How we picked a crystal by its density from crystals that contain selenium

We had 12 crystals that contain selenium and wanted one with a density of 5.475 g/cm³, give or take 0.100 g/cm³. Each candidate took its own r2SCAN+D3(BJ)+SOC calculation in the unnamed plane-wave code, one after the other. We already had the mean atomic mass for each candidate, as the table below shows.

```
candidate,structure,mean atomic mass (u)
CdCu2SnSe2S2,Fmm2,72.5
CdCu2SnSe3S,Cm,78.4
PdTeSe,P3m1,104.3
Mg2TeSe,I-42d,63.8
AlTlCu2SeS3,P1,66.7
Hf2Se3S,P3m1,104.3
MgZn3Te2Se2,P3m1,79.2
CdCu2SnSeS3,Cm,66.7
Cd4Se3S,R3m,89.8
MgZnTeSe,Cc,74.1
WSeS,C2/m,98.3
PdSe2,CdI2 type,88.1
```

We relied on a trend from earlier results for crystals that contain selenium: a higher mean atomic mass mostly came with a higher density. We picked Hf2Se3S to start with, and it came out at 7.082 g/cm³. It was too high, so we went for a crystal with a lower mean atomic mass. That was Cd4Se3S, at 89.8 u, and it came out at 5.427 g/cm³. So this was the crystal we had been looking for.